The aim was to find the strain along [100] under uniaxial stress at which the density of TaCo2Ru (P4/mmm) reached 12.71 g/cm³, within 0.01 g/cm³. Calculations with BEEF-vdW in VASP were used. Runs were possible only at -1.2, 0, +1.2 and +2.4 %.

The search started at +1.2 %, which gave 12.64 g/cm³. The value so far was too low. Since stretching a crystal usually lowers its density, the next run used 0 %, which gave 12.68 g/cm³. A linear estimate from the last two runs put the target near −0.9 %. The run at −1.2 %, the closest setting available, gave 12.72 g/cm³. As this lay within the tolerance, the search stopped here, having used three runs.